Matching a target maximum zone-centre phonon frequency without LO shift within a set of crystals of space group I-4

Using PET-MAD-S 1.6 in UPET 0.3.1, we work through 11 crystals of space group I-4, one at a time, in search of a maximum zone-centre phonon frequency without LO shift of 414 cm⁻¹ within 20 cm⁻¹.

The following table shows the volume per atom of each candidate, taken from earlier calculations.

| candidate | volume per atom (Å³) |
|---|---|
| LiZnPSe4 | 25.0 |
| LiZnPS4 | 21.4 |
| Sc2TaBiO8 | 11.4 |
| Cd5Te4Se | 33.9 |
| ZrHfGe2O8 | 10.4 |
| Ti2VAlO8 | 9.4 |
| LiZnPTe4 | 31.5 |
| K2HgSiSe4 | 30.1 |
| InPS4 | 25.2 |
| Zn2GaPN4 | 10.6 |
| Li2AlInSe4 | 24.8 |

For crystals of space group I-4, earlier results link a larger volume per atom to a mostly lower maximum zone-centre phonon frequency without LO shift, and the search relies on this link.

1. Our first calculation, for ZrHfGe2O8, gives a maximum zone-centre phonon frequency without LO shift of 791 cm⁻¹.
2. This is too high, so we turn to a crystal with a larger volume per atom: InPS4, with 25.2 Å³, which gives 533 cm⁻¹.
3. Drawing a straight line through the two latest results, we expect the target at a volume per atom of about 32.0 Å³. We take LiZnPTe4, at 31.5 Å³ the closest left, and obtain 348 cm⁻¹.
4. A straight line through the last two results puts the target at a volume per atom of about 29.3 Å³. Of the remaining candidates, K2HgSiSe4 comes closest, with 30.1 Å³, and gives 406 cm⁻¹.

The result matches the target within the tolerance, which identifies this crystal as the one sought.